**Selecting from crystals that contain bismuth by their minimum direct gaps**

The task is to find, among 12 crystals that contain bismuth, one whose minimum direct gap is 2.03 eV within 0.10 eV. Candidates are calculated one by one with r2SCAN, using the unnamed code. The table below lists the mean atomic mass of each candidate, which is already known.

| candidate | structure | mean atomic mass (u) |
|---|---|---|
| InBiO2 | P4mm | 88.9 |
| Ca4BiSbO | I4mm | 72.4 |
| KZr2BiO6 | I-42m | 52.7 |
| AlBiO3 | P6_3/mmc | 56.8 |
| Ba2TaBiO6 | Amm2 | 76.1 |
| Bi2O3 | Fdd2 | 93.2 |
| Ba2TaBiO6 | C2/m | 76.1 |
| NaBiS2 | P-6m2 | 74.0 |
| Sr3Bi2O8 | R-3m | 62.2 |
| BiPO4 | Pbcn | 50.7 |
| HfRhBi | half-Heusler | 163.5 |
| KSn2BiO6 | Fm-3m | 58.1 |

Within crystals that contain bismuth, earlier results show the minimum direct gap mostly falling as the mean atomic mass rises, so that a higher mean atomic mass points to a smaller minimum direct gap. This guides the selection.

For KSn2BiO6, the first candidate, the calculation gives 1.71 eV.

Being too low, the value points to a lower mean atomic mass. Accordingly, BiPO4 (50.7 u) is calculated next, giving 3.87 eV.

Fitting a straight line to the last two results gives about 57.0 u as the mean atomic mass for the target. With 56.8 u, AlBiO3 is the nearest candidate left, and it comes out at 2.02 eV.

That matches the target of 2.03 eV within the tolerance, so this is the crystal that was looked for.